This search concerns LuAlO3 (P6_3/mmc) and its density. The target is 7.439 g/cm³, with a tolerance of 0.008 g/cm³. The setting to vary is the biaxial strain in the (10-10) plane, and the runs use PBEsol in VASP 6.6.1. Runs can be carried out at -1.5, -1, -0.5 and 0 % and at no other settings.

The first run is at 0 %. It gives 7.348 g/cm³. At this point the value is too low. The relevant fact is that stretching a crystal usually lowers its density. This points to −0.5 % as the next setting. The run gives 7.384 g/cm³.

The direction was right, but the step was too short. We go further, to −1 %. This gives 7.421 g/cm³. The last step went the right way but not far enough. The next run is at −1.5 %, further on. It gives 7.459 g/cm³. The search ends without a match. The target 7.439 g/cm³ falls between the results of the neighbouring settings −1.5 % and −1 %. Neither lies within the tolerance. The best of the two is −1 %, at 7.421 g/cm³. Interpolating linearly, the target would be reached near −1.24 %.